# The mean nearest-neighbour distance of crystals of three elements and a search for a chosen value

We are looking for a crystal among 9 crystals of three elements whose mean nearest-neighbour distance is 2.470 Å to within 0.020 Å. The mean nearest-neighbour distance is calculated for one candidate after another, using GFN1-xTB in tblite.

To guide the search, we can use the mean atomic mass of each candidate, which is already known and given in the table.

| candidate | structure | mean atomic mass (u) |
|---|---|---|
| AlIn4P5 | I-4m2 | 64 |
| SiGeSn6 | P-4m2 | 102 |
| TiGe3C4 | P3m1 | 39 |
| LiTi2Se4 | spinel | 60 |
| Al3In4P7 | R3m | 54 |
| In4AsP3 | P-43m | 78 |
| Al5AsP4 | Imm2 | 33 |
| HfSi5C6 | Pm | 33 |
| Si2Ge3Sn5 | R3m | 87 |

A useful guide here comes from earlier results for crystals of three elements. In these, a higher mean atomic mass is mostly found together with a larger mean nearest-neighbour distance, and we chose candidates accordingly. The first candidate is Si2Ge3Sn5, and its mean nearest-neighbour distance comes out as 2.575 Å. That lies above the target, so we move to In4AsP3, which has a lower mean atomic mass of 78 u. The calculation gives 2.590 Å. The result for In4AsP3 moved away from the target, against the rule of thumb. So the mean atomic mass is not all that counts, and we continue the search. Since we are above the target, we look for a lower mean atomic mass. For AlIn4P5 it is 64 u, and the result is 2.523 Å. From a linear estimate based on the last two results, a mean atomic mass of about 53 u should reach the target. The best match left is Al3In4P7, at 54 u, which gives 2.472 Å. With this result the crystal meets the requirement, and the search stops.